Problem: at which biaxial strain in the (001) plane does the Fermi velocity of MoB (Cmcm) reach 7.28 ×10⁵ m/s, to within 0.03 ×10⁵ m/s? We answer this with HSE06 calculations in the unnamed plane-wave code. Keep in mind that calculations are available only at -1.6, -0.8, 0, +0.8 and +1.6 %, so the answer has to be one of these settings.

The first run, at -1.6 %, gives 7.73 ×10⁵ m/s. Result of the first run, at an extreme setting: too high. Settings on one side are therefore excluded, and 0 % is run next. It gives 7.47 ×10⁵ m/s. The linear estimate through the last two runs is about +1.17 %. At +0.8 %, the nearest setting available, the result is 7.30 ×10⁵ m/s. The result lies within the tolerance, and we are done.